For Zn5Se2S3 (R3m), the pressure is sought at which the lattice parameter a equals 3.8378 Å within a tolerance of 0.0020 Å. The calculations use r2SCAN+D3(BJ)-ATM in the unnamed code. At settings other than 0, 1, 2 and 3 GPa, no runs could be done.

At 0 GPa, the first calculation yields 3.8713 Å. It is known that pressure usually shortens the lattice parameters. With the current value too high, the search therefore moves to 1 GPa, where the result is 3.8542 Å. By a linear estimate based on the last two runs, the target lies at about 2.0 GPa. The next run is therefore at 2 GPa, with the result 3.8381 Å. This result is close enough to the target of 3.8378 Å, so the search stops here, after three runs in total.